Searching crystals of space group C2/m for a wanted formation energy

Of 13 crystals of space group C2/m, I want the one whose formation energy is -1.75 eV/atom, within 0.08 eV/atom. Calculations with PBEsol in the unnamed code are done for one candidate at a time. Earlier calculations provide the mean nearest-neighbour distance for all candidates, listed here.

| candidate | mean nearest-neighbour distance (Å) |
|---|---|
| Ga2HgSe2 | 2.700 |
| MgVSe2 | 2.631 |
| MoP2 | 2.380 |
| Ca2MgHg3O6 | 2.040 |
| Co3PdSi8 | 2.299 |
| AgAu3 | 2.870 |
| Sc2InCu3O6 | 1.894 |
| Cu3AuSn4 | 2.590 |
| TaNbO5 | 1.926 |
| FeCo2Ni3 | 2.428 |
| Ca2Mg4TeS5 | 2.659 |
| ScInN2 | 2.252 |
| CaMg2Hg3O6 | 2.023 |

For crystals of space group C2/m, those whose mean nearest-neighbour distance is larger have mostly had a formation energy that is higher as well, according to earlier results. That guides which candidate comes next.

First candidate: FeCo2Ni3, with a formation energy of -0.02 eV/atom. The result is above the target. I turn to a crystal with a smaller mean nearest-neighbour distance, Sc2InCu3O6 (1.894 Å), which gives -1.97 eV/atom. A straight line through the last two results puts the target at a mean nearest-neighbour distance of about 1.954 Å. Of those left, TaNbO5 comes nearest (1.926 Å). It gives -2.78 eV/atom. Against the tendency, TaNbO5 moved the value away from the target. Mean nearest-neighbour distance is clearly not all that counts. I continue. Since the value is too low, a larger mean nearest-neighbour distance is needed. Co3PdSi8 has 2.299 Å and gives -0.52 eV/atom. The last two results, on a straight line, call for a mean nearest-neighbour distance near 2.096 Å. Ca2MgHg3O6 comes closest with 2.040 Å and gives -1.72 eV/atom. The search is complete after five runs, since this crystal is the one that was looked for.